The aim is to find which of 9 crystals of space group P-4m2 that contain copper has an elastic constant C12 of 154 GPa to within 4 GPa. Candidates are taken one at a time and calculated with PET-OMat-S in UPET. Earlier calculations provide the formation energy of every candidate, as summarized in the following table.

<table>
<tr><th>candidate</th><th>formation energy (eV/atom)</th></tr>
<tr><td>KCuWN2</td><td>0.126</td></tr>
<tr><td>RbVCuN2</td><td>-0.254</td></tr>
<tr><td>NaVCuN2</td><td>-0.292</td></tr>
<tr><td>Fe2CuAuAs2</td><td>0.193</td></tr>
<tr><td>CuAsTe2</td><td>0.070</td></tr>
<tr><td>KVCuN2</td><td>-0.286</td></tr>
<tr><td>Co2Ni3Cu3</td><td>0.087</td></tr>
<tr><td>CsVCuN2</td><td>-0.233</td></tr>
<tr><td>KCuMoN2</td><td>0.023</td></tr>
</table>

For crystals of space group P-4m2 that contain copper, earlier calculations show that the elastic constant C12 is mostly higher where the formation energy is higher. We made use of this trend when choosing candidates.

For RbVCuN2, the first candidate, the calculated elastic constant C12 is 73 GPa.

To bring the value up, we take KCuMoN2, which has a higher formation energy (0.023 eV/atom). This gives 114 GPa.

The last result falls short, so we go to Fe2CuAuAs2, where the formation energy is higher (0.193 eV/atom). The calculation gives 229 GPa.

A straight-line estimate through the latest two results gives a formation energy of about 0.082 eV/atom. Of the candidates not yet calculated, Co2Ni3Cu3 lies nearest, at 0.087 eV/atom, and yields 154 GPa.

That matches the target of 154 GPa, and the search stops after four runs.